This section looks for the biaxial strain in the (001) plane at which the density of Ba2TiSnO6 (P4/mmm) comes to 6.523 g/cm³ (to within 0.010 g/cm³). The calculations use SCAN in VASP. Calculations can be run only at the following settings: 0, +0.8, +1.6 and +2.4 %.

Starting at 0 %, we obtain 6.663 g/cm³. The current value is too high. It is known that stretching a crystal usually lowers its density, so the appropriate next step is +0.8 %, for which the value is 6.594 g/cm³. A straight line through the last two runs reaches the target at about +1.62 %. The nearest available setting is +1.6 %, which gives 6.524 g/cm³. The result falls within the tolerance, so no further runs are needed. In all, three runs were made.